At what biaxial strain in the (0001) plane does the in-plane stress of Si3Ge (P3m1) reach 4.143 GPa, to within 0.500 GPa? This question is addressed here by calculations with RPBE in GPAW. The set of settings at which calculations were possible is limited to -2.4, -1.2, +1.2 and +2.4 %.

The starting point is −2.4 %, for which the calculation returns −5.166 GPa. The search has so far produced a value that is too low. As more stretching needs more tensile stress, the next run is made at +1.2 %, which returns 2.284 GPa. A straight line through the last two results reaches the target at about +2.1 %. The nearest available setting is +2.4 %, which gives 4.323 GPa. The target is thus reached within the tolerance, and the search ends here.